Searching crystals that contain gallium for a chosen minimum direct gap

Which of 14 crystals that contain gallium has a minimum direct gap of 1.41 eV, within 0.10 eV? We calculated the minimum direct gap one candidate at a time with rSCAN in VASP. Before the calculations, the structures were relaxed with a different method, PBE. We already had the mean atomic mass of each candidate, listed here.

```
candidate    structure  mean atomic mass (u)
Sc2AlGaO6           Cm                 28.26
GaIn3As2P2          Cm                 78.25
GaInCu2O4        P-3m1                 46.95
GaAl3N4           P3m1                 25.84
GaAgSeS     I2_12_12_1                 72.16
GaIn2BN4            Cm                 45.78
ScGaInN3          I4mm                 45.25
AlGaSbP            R3m                 62.36
YGaInN3           I4mm                 52.58
Sc2GaInO6        P-6m2                 37.04
AlGa2InSe6          Cm                 75.51
Al3GaB2As6          Cm                 51.82
ScGaCu2O4        P-3m1                 38.22
AlGa2As3          P3m1                 65.20
```

Since crystals that contain gallium with a higher mean atomic mass have mostly shown a smaller minimum direct gap in earlier results, the candidates are chosen with this in mind.

We started with Al3GaB2As6, which gives 0.58 eV. The result is under the target, so the next choice was ScGaCu2O4, with its lower mean atomic mass of 38.22 u. It gives 1.83 eV. The last two results, taken on a straight line, call for a mean atomic mass near 42.79 u, and the best match remaining, ScGaInN3 with 45.25 u, gives 1.39 eV. That is close enough to the target, 1.41 eV, and the search ends with this crystal after three runs.